# Reaching a set density in MnFeCo3Ni3 (R-3m) by varying the biaxial strain in the (0001) plane

Goal: find the biaxial strain in the (0001) plane at which MnFeCo3Ni3 (R-3m) has a density of 9.196 g/cm³ (±0.020 g/cm³). All runs used PBEsol in VASP 6.6.1. Runs are only available at -0.8, 0, +0.8 and +1.6 %.

First run at 0 %, result 9.079 g/cm³. Stretching a crystal usually lowers its density. With the current value too low, that points to -0.8 %, and the run there gives 9.197 g/cm³.

This is within the tolerance, and the search is done. An interpolation between the runs puts exactly 9.196 g/cm³ at about -0.793 %.